To identify a crystal with a transverse speed of sound of 2.83 km/s (tolerance 0.05 km/s) among 14 crystals that contain selenium, MACE-MPA-0 calculations were run in MACE 0.3.16 for one candidate at a time. The table below lists the mean atomic mass, known in advance for each candidate.

```
candidate	structure	mean atomic mass (u)
Zn2Cd2Se3S	Pm	78
Zn2TeSe	P3m1	84
Bi4TeSeO4	C2/m	111
Co3Se4	Fd-3m	70
InCoAgSe3	Cm	86
MgZn3Se4	Pm	67
Mg5SeS4	Cm	33
HfSn3Se8	R-3m	97
MgZnCd2Se4	I-4	79
GdTlTeSe	R3m	142
NaLiAl2Se4	C222_1	50
Mg2Mn3AlSe8	R-3m	62
Pb4TeSeS2	P2/m	137
FePdAs2Se2	P2_1	78
```

The choice was guided by earlier results for crystals that contain selenium, in which a higher mean atomic mass mostly went with a lower transverse speed of sound.

Starting with GdTlTeSe, we obtained 1.59 km/s. Since the value fell short of the target, the next candidate had a lower mean atomic mass. This was Mg2Mn3AlSe8 (62 u), which gave 1.93 km/s. The value was below the target. A crystal with a lower mean atomic mass, Mg5SeS4 at 33 u, was calculated next and yielded 2.86 km/s. This matched the target of 2.83 km/s within the tolerance, so this crystal was the one being looked for.